Which of 10 crystals of space group Pm-3 has a minimum optical phonon frequency of 44.3 cm⁻¹, within 3.0 cm⁻¹? To answer this, we run PET-OMat-S calculations in UPET 0.3.1, one candidate at a time.

The following table shows the volume per atom of the candidates, which earlier calculations provide.

```json
[
  {"candidate": "NiRuMo6", "volume per atom (Å³)": 14.952},
  {"candidate": "Nb6InSn", "volume per atom (Å³)": 18.966},
  {"candidate": "CoRhMo6", "volume per atom (Å³)": 14.944},
  {"candidate": "CoAgMo6", "volume per atom (Å³)": 15.305},
  {"candidate": "Cr6GaPb", "volume per atom (Å³)": 13.330},
  {"candidate": "Ta6AlGa", "volume per atom (Å³)": 17.581},
  {"candidate": "Ta6ZnNi", "volume per atom (Å³)": 16.905},
  {"candidate": "Ta6GeSn", "volume per atom (Å³)": 18.157},
  {"candidate": "Nb6InTl", "volume per atom (Å³)": 19.160},
  {"candidate": "V6PtSi", "volume per atom (Å³)": 13.423}
]
```

Earlier results for crystals of space group Pm-3 show that those with a larger volume per atom mostly have a lower minimum optical phonon frequency. I use this to guide the choice.

For the first candidate, CoAgMo6, we obtain 88.7 cm⁻¹.

Since the last value is too high, the next candidate is Ta6GeSn, with a larger volume per atom of 18.157 Å³. We obtain 66.9 cm⁻¹.

This is above the target, so we pick a crystal with a larger volume per atom next: Nb6InTl, with a volume per atom of 19.160 Å³. It gives 45.3 cm⁻¹.

This matches 44.3 cm⁻¹ within the tolerance, so the search ends here after three runs.